# Na2TaNbO6 (R3): matching a target mean nearest-neighbour distance through the biaxial strain in the (0001) plane

The task was to find the biaxial strain in the (0001) plane that brought the mean nearest-neighbour distance of Na2TaNbO6 (R3) to 2.04 Å, within 0.01 Å. Each run was a PBE calculation done in CP2K. We could only run calculations at -3, -1.5, 0, +1.5 and +3 %, so we limited the search to these settings.

At 0 %, the first calculation gave 2.02 Å. At this point the value was too low. We knew that stretching a crystal usually moves its atoms apart, so we chose +3 % as the next setting, on the side that this pointed to. It gave 2.06 Å.

Using a linear estimate from the last two runs, we expected the target at about +1.5 %. The run at +1.5 %, the nearest available setting, gave 2.04 Å. Since this was close enough to the target of 2.04 Å, no further runs were needed.